# Which of the films that contain phosphorus has the wanted surface energy

Aim: among 9 films that contain phosphorus, find one with a surface energy of 0.74 J/m², within 0.01 J/m². Candidates are calculated one by one with SevenNet-0+D3(BJ) in SevenNet. Earlier calculations give the mean nearest-neighbour distance of each candidate, as listed below.

```
candidate        crystal structure    film  mean nearest-neighbour distance (Å)
GaIn4P5(11-20)                 R3m   4.2 Å                               2.4663
MgSnP2(110)                  I-42d   4.2 Å                               2.4646
Ga2AsP(11-20)                  R3m   5.8 Å                               2.3621
Al2AsP(11-20)                 P3m1   3.9 Å                               2.3610
Al2GaAsP2(010)                Imm2   5.9 Å                               2.3460
BPS4(100)                      I-4   7.9 Å                               1.9274
Ga5As3P2(11-20)                R3m   5.9 Å                               2.3807
BP(10-10)                 wurtzite  16.6 Å                               1.9251
GaPO4(100)                     I-4   4.9 Å                               1.5861
```

Among films that contain phosphorus, a larger mean nearest-neighbour distance has mostly gone with a lower surface energy in earlier results. The search uses this as a guide, within films that contain phosphorus.

1. First candidate: MgSnP2(110). It gives 0.72 J/m².
2. Too low. The next candidate should have a smaller mean nearest-neighbour distance, so Ga2AsP(11-20) (2.3621 Å) is tried. It gives 0.90 J/m².
3. Since the value is too high, Ga5As3P2(11-20) is chosen for its larger mean nearest-neighbour distance of 2.3807 Å. Its result is 0.87 J/m².

The search stops here without a result. The target was 0.74 J/m². Going by the rule and the values gathered, the mean nearest-neighbour distance should lie between 2.3807 Å and 2.4646 Å, yet no candidate still to be tried falls within those bounds. MgSnP2(110) came closest, at 0.72 J/m².